### Screening crystals that contain iron for a given volume per atom

Question: which of 12 crystals that contain iron reaches a volume per atom of 11.66 Å³, within 0.20 Å³? Candidates are taken one by one and calculated with PBEsol in GPAW. Below, the candidates are listed with their known mean atomic masses.

| candidate | mean atomic mass (u) |
|---|---|
| LaAl2FeO6 (Fm-3m) | 34.47 |
| Zn4Fe3 (C2/m) | 61.29 |
| Fe3Rh3SiGe2 (P-6) | 72.18 |
| TaFePb2O6 (Pmna) | 74.72 |
| Zr3Fe6Sn2C (P-3m1) | 71.51 |
| Ga2FeCo (P4/mmm) | 63.56 |
| ZrGa2Fe2 (I4/mmm) | 68.47 |
| MnFeCoPd (Pmmm) | 69.03 |
| LaFePdGe2 (F222) | 89.29 |
| FeMoB (P-62m) | 54.20 |
| Ba2FeMoO6 (Fm-3m) | 52.24 |
| NbFePb2O6 (P4/mmm) | 65.91 |

In previous results for crystals that contain iron, the volume per atom is mostly larger when the mean atomic mass is higher. That trend guides which candidate to try.

The search begins with TaFePb2O6, whose volume per atom is 12.60 Å³. That is above the target, so the next candidate has a lower mean atomic mass: MnFeCoPd, at 69.03 u. It gives 11.84 Å³. Since this lies within the tolerance, the search ends with this crystal.